We want to find the biaxial strain in the (0001) plane at which WMoS4 (P-6m2) attains a band gap of 0.803 eV, to within 0.010 eV. This is done with a series of calculations using optB88-vdW in CP2K. Before these calculations, the crystal structures had been relaxed with a different method, namely PBE+D3(BJ). In answering it, we can draw only on calculations at -2, -1, 0, +1 and +2 %, the settings at which runs are possible.

We begin at +1 %, where the calculation yields 0.755 eV. The value so far lies below the target. Since one run cannot show the direction to go, we try −1 % next and obtain 0.833 eV. A linear estimate from the last two runs places the target at roughly −0.2 %, so the next run is at the nearest available setting, 0 %. It gives 0.809 eV. This meets the target of 0.803 eV within the tolerance, and so the search is finished.